## TiSi2 (Fddd): setting the density by biaxial strain in the (001) plane

At which biaxial strain in the (001) plane does the density of TiSi2 (Fddd) reach 3.88 g/cm³, within 0.01 g/cm³? Calculations with PBE in CP2K answer this. At settings other than 0, +1.2, +2.4 and +3.6 %, no runs can be done.

At 0 %, the first run gives 4.04 g/cm³.

It is known that stretching a crystal usually lowers its density. With the current value too high, that points to +1.2 %, and the run there gives 3.96 g/cm³.

Drawing a straight line through the last two points puts the target near +2.4 %, so +2.4 % comes next and gives 3.88 g/cm³.

The target of 3.88 g/cm³ is met within the tolerance, and the search is complete after three runs.